### Target mean nearest-neighbour distance of PbI2 (single layer) and the biaxial strain in its plane that yields it

We search for the biaxial strain in its plane at which the mean nearest-neighbour distance of PbI2 (single layer) reaches 3.2609 Å within 0.0010 Å, using TPSS calculations in VASP. The available settings are limited to -1, 0, +1 and +2 %.

The search begins at 0 %, which gives 3.2644 Å. So far the result is too high. From physics, stretching a crystal usually moves its atoms apart. This points to −1 %, and the run gives 3.2576 Å. None of the available settings gives a result within the tolerance. The results for the neighbours −1 % and 0 % enclose the target of 3.2609 Å, and −1 % lies nearest with 3.2576 Å. Interpolating linearly between them gives roughly −0.5 % for the target.